### Targeting a specified mean nearest-neighbour distance in Al2AsP (P-4m2) through control of share of Al replaced by Ga

Calculations with PET-MAD-S 1.6+D3(BJ), performed in UPET, are used to determine the share of Al replaced by Ga at which the mean nearest-neighbour distance of Al2AsP (P-4m2) equals 2.392 Å to within 0.001 Å. Calculations are available only at the following settings: 0, 25, 50, 75 and 100 %.

The first run, at 50 %, gives 2.387 Å.
As the result falls short of the target and its dependence on the setting is not yet known, a second point is taken at 75 %, which gives 2.384 Å.
According to a linear estimate based on the last two runs, the target should be met at about 8 %. At 0 %, the nearest setting that can be used, the result is 2.392 Å.
With this result inside the tolerance, the search is complete after three runs.